Which of these 13 crystals of space group P2 has an effective electron mass of 0.9 mₑ, give or take 0.1 mₑ? We go through them one by one, computing the effective electron mass with PBEsol in VASP. From earlier calculations we already know the minimum direct gap of each candidate, which is listed here:

```json
[
  {"candidate": "HfGePbO6", "minimum direct gap (eV)": 2.1},
  {"candidate": "ZrHfSiO6", "minimum direct gap (eV)": 4.9},
  {"candidate": "TaNbIn2O8", "minimum direct gap (eV)": 3.5},
  {"candidate": "La2TaNbO8", "minimum direct gap (eV)": 3.7},
  {"candidate": "ZrSn3O8", "minimum direct gap (eV)": 2.4},
  {"candidate": "TiSn3O8", "minimum direct gap (eV)": 2.5},
  {"candidate": "SiSn3O8", "minimum direct gap (eV)": 1.7},
  {"candidate": "GeSn3O8", "minimum direct gap (eV)": 1.3},
  {"candidate": "Na6BiSbO8", "minimum direct gap (eV)": 1.3},
  {"candidate": "Na6WPbO8", "minimum direct gap (eV)": 1.8},
  {"candidate": "TiSi3Sn2O12", "minimum direct gap (eV)": 3.4},
  {"candidate": "HfSn3O8", "minimum direct gap (eV)": 2.3},
  {"candidate": "HfSiSnO6", "minimum direct gap (eV)": 3.5}
]
```

We lean on earlier results for crystals of space group P2 here, which show that those with a larger minimum direct gap mostly also have a larger effective electron mass.

First up is TaNbIn2O8, which gives 1.1 mₑ.

The value lies above the target. A crystal with a smaller minimum direct gap should help, so TiSi3Sn2O12 (3.4 eV) is next, giving 0.9 mₑ.

That settles it: this crystal is the one we were looking for.